### A wanted effective electron mass sought among crystals that contain yttrium

To identify which of 11 crystals that contain yttrium reaches an effective electron mass of 0.201 mₑ, within 0.040 mₑ, the candidates are calculated in turn with PBE in Quantum ESPRESSO.

The candidates are listed below together with their band gap, taken from earlier calculations.

| candidate | band gap (eV) |
|---|---|
| LaY3Zr4O14 (R-3m) | 3.176 |
| YSc2InN4 (I4/mmm) | 0.712 |
| LuYAl2O6 (I-42m) | 3.880 |
| LaYO3 (P3m1) | 4.042 |
| YGaN2 (P-4m2) | 0.413 |
| Y6ScInN8 (C2/m) | 0.557 |
| Y3ReO8 (Cmcm) | 1.923 |
| NaYF4 (R-3m) | 6.746 |
| Sr2YSbO6 (I4/m) | 3.713 |
| YMn2O4 (C2/c) | 0.694 |
| YSc2GaN4 (I-4m2) | 0.686 |

The choice is guided by earlier results for crystals that contain yttrium, in which those with a larger band gap mostly have a larger effective electron mass.

As the first candidate, NaYF4 is calculated, and its effective electron mass comes out as 0.574 mₑ.

The value lies above the target. The next candidate, LaYO3, has a smaller band gap (4.042 eV) and yields 1.016 mₑ.

The value obtained for LaYO3 does not follow the expected tendency and moves away from the target. The band gap alone is thus not decisive, and the search proceeds. Since the target has been exceeded, YSc2GaN4 is chosen for its smaller band gap of 0.686 eV, and it gives 0.286 mₑ.

As the value is too high, YGaN2 is calculated next, its band gap being smaller at 0.413 eV. The result is 0.218 mₑ.

The crystal sought is thus found after four runs.